The aim is to find, among 11 crystals that contain iodine, one with a band gap of 2.28 eV, within 0.20 eV. We calculate the band gap for one candidate at a time with PW91 in SIESTA 5.4.2. The table below lists the volume per atom of each candidate, as found in earlier calculations.

<table>
<tr><th>candidate</th><th>volume per atom (Å³)</th></tr>
<tr><td>NaI (rock salt)</td><td>34.72</td></tr>
<tr><td>MgHf4ZnI2N6 (I4/mmm)</td><td>15.29</td></tr>
<tr><td>Na3LiI4 (P-43m)</td><td>42.93</td></tr>
<tr><td>KSrI3 (P4/mbm)</td><td>49.60</td></tr>
<tr><td>LiIO3 (P6_3)</td><td>13.42</td></tr>
<tr><td>MgHf2IN3 (P4/mmm)</td><td>15.30</td></tr>
<tr><td>Hf2ZnIN3 (P4/mmm)</td><td>15.28</td></tr>
<tr><td>Hg2AsI (R3m)</td><td>33.47</td></tr>
<tr><td>NaI (CsCl type)</td><td>32.62</td></tr>
<tr><td>KIO4 (I4_1/a)</td><td>17.98</td></tr>
<tr><td>SrI2 (fluorite)</td><td>43.63</td></tr>
</table>

For crystals that contain iodine, earlier results point to a rule: a larger volume per atom usually means a larger band gap. That guides the choice of candidates. We start with KIO4, which gives 1.83 eV. The result is below the target, so the next candidate should have a larger volume per atom. NaI (CsCl type), with 32.62 Å³, comes out at 2.35 eV. That fits, so the search stops with this crystal.